A maximum atomic spin moment of 2.99 μB, within 0.07 μB, is looked for among 10 crystals of space group Pmmm that contain palladium. Candidates are calculated singly with PBEsol in FLEUR MaX-R8.1. Values of density of states near the Fermi level, known for each candidate from previous calculations, are summarised in the following table.

```
candidate  DOS within 0.2 eV of the Fermi level (states/eV per atom)
CoNiPdPt                                                        1.38
Co2PdPt                                                         1.16
Mn2PdPt                                                         0.46
MnFe2Pd3                                                        0.61
FeCoPd2                                                         1.00
FePd2Pt                                                         0.96
MnFePdPt                                                        1.09
Fe2Ni5Pd                                                        0.75
FeNiPdRh                                                        0.80
CoNiPd2                                                         1.19
```

Among crystals of space group Pmmm that contain palladium, a higher density of states near the Fermi level has mostly been found together with a smaller maximum atomic spin moment in earlier results. The choice of the next candidate was guided by this.

FeNiPdRh is calculated first, and its maximum atomic spin moment comes out as 3.07 μB. The value lies above the target, and a candidate with a higher density of states near the Fermi level is taken: FeCoPd2 (1.00 states/eV per atom), which gives 2.96 μB. The target of 2.99 μB is met within the tolerance, so this crystal is the one that was looked for.